## Finding the share of Te replaced by S that gives W3MoTe4Se4 (Pm) a target mean nearest-neighbour distance

At which share of Te replaced by S does the mean nearest-neighbour distance of W3MoTe4Se4 (Pm) reach 2.4427 Å, within 0.0070 Å? Calculations with PET-OMat-S+D3(BJ) in UPET answer this. Calculations are available only at the following settings: 0, 25, 50, 75 and 100 %.

Starting at 0 %, the run gives 2.5951 Å. Starting at an extreme setting gave a value above the target. The remaining candidates therefore all lie on one side, and 50 % is tried next. The result is 2.5033 Å. A straight line through the last two runs reaches the target at about 83 %. The nearest available setting is 75 %, which gives 2.4741 Å. The last step did not go far enough. At 100 % the result is 2.4461 Å. The result is close enough to the target of 2.4427 Å, and the search stops here.